**Ti3CN2 (C2/m): adjusting the biaxial strain in the (001) plane to obtain a set volume per atom**

The question was at which biaxial strain in the (001) plane Ti3CN2 (C2/m) would have a volume per atom of 9.098 Å³, to within 0.020 Å³. Calculations with PBEsol in VASP were used to answer it. Runs were possible only at the settings -3, -2, -1 and 0 %, so the calculations were limited to these values.

The search began at 0 %, with a result of 9.493 Å³. At this point the value was too high. From physics, stretching a crystal usually gives it more volume. Following this, −2 % was run next and gave 9.231 Å³. From a straight line through the two most recent runs, the target lay at about −3.0 %. The next run was made at −3 %, the nearest available setting, and gave 9.101 Å³. As this was close enough to 9.098 Å³, the search was finished.